## Matching a wanted mean nearest-neighbour distance within a set of crystals of space group Fm-3m

We looked for a crystal with a mean nearest-neighbour distance of 2.969 Å, within 0.030 Å, among 11 crystals of space group Fm-3m. Each candidate was calculated in turn with PBEsol in VASP 6.6.1. The values of the mean atomic mass, known in advance for each candidate, are collected below.

| candidate | mean atomic mass (u) |
|---|---|
| Ba2TaFeO6 | 60.74 |
| Cs2MoCl6 | 63.83 |
| La2YAlO6 | 48.97 |
| Ca2LaNbO6 | 40.80 |
| AlFeBi2O6 | 59.68 |
| Sr2ZnOsO6 | 52.68 |
| Ge3Sn | 84.15 |
| Ba3WS6 | 78.82 |
| Sr2HfTiO6 | 49.76 |
| Cs2AgBiCl6 | 79.54 |
| Sr2NbInO6 | 47.90 |

For crystals of space group Fm-3m, earlier work had found that the mean nearest-neighbour distance tended to be larger when the mean atomic mass was higher. This served as a guide in choosing candidates. The search began with Ca2LaNbO6, which gave 2.207 Å. Since the result was too low, the search moved to Ba3WS6, a crystal with a higher mean atomic mass of 78.82 u. Its value was 2.666 Å. As the value was below the target, Ge3Sn was calculated next, having a higher mean atomic mass, 84.15 u. It gave 2.973 Å. With this, the crystal in question had been found, and the search concluded.